From a pool of 15 crystals that contain oxygen, one candidate at a time is calculated with PBEsol in VASP, with the goal of finding a density of 6.780 g/cm³ to within 0.100 g/cm³. For each candidate, the mean atomic mass is available in advance and is shown below.

```json
[
  {"candidate": "NbCu3S2O2 (Cmm2)", "mean atomic mass (u)": 47},
  {"candidate": "Ba2TiMoO6 (Fm-3m)", "mean atomic mass (u)": 51},
  {"candidate": "FeCuO2 (C2/m)", "mean atomic mass (u)": 38},
  {"candidate": "AlPO4 (P3_121)", "mean atomic mass (u)": 20},
  {"candidate": "YbGdAl2O6 (P-3m1)", "mean atomic mass (u)": 48},
  {"candidate": "LuV2BiO8 (I-4)", "mean atomic mass (u)": 51},
  {"candidate": "Zr3HfO8 (P-42m)", "mean atomic mass (u)": 48},
  {"candidate": "Mg5CdO6 (R3)", "mean atomic mass (u)": 27},
  {"candidate": "Zn2SO (Cm)", "mean atomic mass (u)": 45},
  {"candidate": "SiGe2SnO8 (Cmm2)", "mean atomic mass (u)": 35},
  {"candidate": "Si2AsP3O14 (P1)", "mean atomic mass (u)": 22},
  {"candidate": "Ti3AlO6 (R3)", "mean atomic mass (u)": 27},
  {"candidate": "SrTi2SnO6 (Fm-3m)", "mean atomic mass (u)": 40},
  {"candidate": "Mg2ZnCoO4 (P4mm)", "mean atomic mass (u)": 30},
  {"candidate": "ScAl2GaO6 (R3)", "mean atomic mass (u)": 26}
]
```

In the case of crystals that contain oxygen, earlier work shows that a higher mean atomic mass is largely associated with a higher density, and the search is steered accordingly.

The initial calculation, for LuV2BiO8, returns a density of 7.131 g/cm³.

As this exceeds the target, a crystal with a lower mean atomic mass is chosen next: YbGdAl2O6, with 48 u, which gives 6.856 g/cm³.

This crystal therefore meets the criterion of 6.780 g/cm³, and the search concludes after two runs.